## Biaxial strain in the (001) plane as a means to set the volume per atom of MnF2 (rutile)

For MnF2 (rutile), the volume per atom is to reach 14.57 Å³, within 0.03 Å³. The biaxial strain in the (001) plane needed for this is found with MACE-MPA-0 calculations in MACE. Runs are available only at 0, +1.2, +2.4 and +3.6 %.

At 0 %, the first run gives 13.94 Å³. The result so far is too low. Since stretching a crystal usually gives it more volume, the next setting is +1.2 %. It gives 14.14 Å³. By a linear estimate from the last two runs, the target lies at about +3.8 %. The next run is at +3.6 %, the closest setting. It gives 14.58 Å³. That is within the tolerance, so no further run is needed.